Finding the share of S replaced by Se that gives BaS (rock salt) a chosen transverse speed of sound

For BaS (rock salt), we search for the share of S replaced by Se that brings the transverse speed of sound to 2.146 km/s within 0.020 km/s. Each run is a PET-OMAD-S calculation in UPET 0.3.1. For this question the available settings are 0, 25, 50, 75 and 100 %. Intermediate values cannot be run.

At 100 %, the first calculation gives 2.012 km/s. Because the first run already sat at the end of the range and came out too low, every remaining setting lies on one side of it. We therefore continued with 75 % and obtained 2.078 km/s. The last two points, joined by a straight line, suggest about 49 %. We take the nearest available setting, 50 %, which gives 2.155 km/s. Since this is within the tolerance, we stop here.